# Choosing the pressure that gives AlRu (CsCl type) a target maximum zone-centre phonon frequency without LO shift

Problem: at which pressure does the maximum zone-centre phonon frequency without LO shift of AlRu (CsCl type) reach 321.7 cm⁻¹, within 1.0 cm⁻¹? We answer this with PBEsol calculations in the unnamed plane-wave code. Calculations are available only at the following settings: 0, 2.5, 5 and 10 GPa.

We begin at 2.5 GPa and obtain 328.6 cm⁻¹. This is too high. With one point we cannot tell which way to go, so a second run is made at 0 GPa. It gives 321.6 cm⁻¹. That value lies close enough to the target of 321.7 cm⁻¹, and the search stops after two runs. By interpolation, the setting for exactly 321.7 cm⁻¹ is about 0.04 GPa.